# Looking among films that contain caesium for one with the wanted ionisation energy

Among 12 films that contain caesium, I looked for one with an ionisation energy of 4.2 eV to within 0.2 eV. The calculations were done with PBE in GPAW, one candidate at a time.

We already have the band gap of each candidate from earlier calculations. I have listed them here:

```
candidate	crystal structure	film	band gap (eV)
CsCSN(100)	–	8 Å, S at the surface	4.012
CsBiF6(11-20)	R-3	8.2 Å	3.136
Cs2SnI4Br2(110)	Imm2	20.6 Å	0.655
CsPbI3(010)	Pnma	9.8 Å	2.778
Cs2O(11-20)	R-3m	4.3 Å	0.754
CsKTe3(110)	Cmc2_1	20.8 Å	0.574
Cs2SnCl6(100)	Fm-3m	7.6 Å	2.871
CsRbICl(11-20)	R3m	7.7 Å	3.324
Cs3RbAg2Au6Se6(010)	–	11 Å, Ag at the surface	1.040
Cs2HF(11-20)	R-3m	4.4 Å	2.404
CsNaCl2(11-20)	R-3m	4.4 Å	4.511
CsInI2(10-10)	P-3m1	4.5 Å	2.291
```

The choice was guided by earlier results for films that contain caesium, where those with a larger band gap mostly had a higher ionisation energy.

The first calculation, for CsBiF6(11-20), gave 9.6 eV.

Since the result is above the target, I moved to a smaller band gap and took Cs2SnI4Br2(110) (0.655 eV), which gave 5.8 eV.

The result lies above the target. The next candidate was CsKTe3(110), with a smaller band gap of 0.574 eV, and it gave 4.3 eV.

That matches the target of 4.2 eV within the tolerance, so this is the crystal I was looking for. It took three runs to find it.